Screening crystals that contain gallium for a target shear modulus

The target was a shear modulus of 24 GPa, within 1 GPa, and the candidates were 11 crystals that contain gallium. I calculated them one at a time with GFN1-xTB in tblite 0.8.0.

Values of volume per atom for all candidates were available from earlier calculations, as follows:

```
candidate    structure  volume per atom (Å³)
AlGa7As6P2          Cm                23.326
AlGa5As4P2        Pmm2                23.085
Ga2InAs2P        I-4m2                24.177
Al2Ga2SbAs3         Cm                23.866
Al3Ga2AsP4         R3m                21.922
AlGa5As6            Cm                23.656
Ga3InSbAs3          Cm                25.409
Ga2InAsP2        I-4m2                23.652
Al2GaAs2P           Cm                22.084
Ga7As3P4           R3m                23.066
Al3Ga4As6P       I-4m2                22.871
```

Among crystals that contain gallium, earlier results showed volume per atom and shear modulus mostly moving in opposite directions: a larger volume per atom usually meant a lower shear modulus. This guided the choice. The search began with AlGa7As6P2, for which I got 29 GPa. The result was above the target, so the next candidate needed a larger volume per atom. I chose Ga2InAs2P (24.177 Å³), which gave 27 GPa. That was too high, so I took a crystal with a larger volume per atom next: Ga3InSbAs3, with a volume per atom of 25.409 Å³. It gave 24 GPa. That matched the target of 24 GPa within the tolerance, which made this crystal the answer.